Which of 15 crystals of space group P2_1/c has a volume per atom of 8.86 Å³, within 0.90 Å³? We calculate the volume per atom one candidate at a time with PBE in VASP.

The candidates and their known mean atomic mass are as follows.

\begin{tabular}{lr}
\hline
candidate & mean atomic mass (u) \\
\hline
CoAgBi4 & 167 \\
CoAgAs4 & 78 \\
Mn3As2P10 & 42 \\
PdBi & 158 \\
CrFe2P12 & 36 \\
CoAgSb4 & 109 \\
TaAsO & 91 \\
CoPd4C & 83 \\
CaMgTe4 & 96 \\
CrB3P & 23 \\
K2SnBr6 & 75 \\
AgP2 & 57 \\
HfSiO4 & 45 \\
Mn2Al8Ge & 36 \\
VO2 & 28 \\
\hline
\end{tabular}

Earlier results for crystals of space group P2_1/c show that those with a higher mean atomic mass mostly have a larger volume per atom, which guides our choice among them.

The first candidate is Mn2Al8Ge, with a volume per atom of 15.99 Å³. The value is above the target. The next candidate should have a lower mean atomic mass. CrB3P has 23 u, and it gives 9.13 Å³. This crystal is the one we were looking for, and the search ends here after two runs.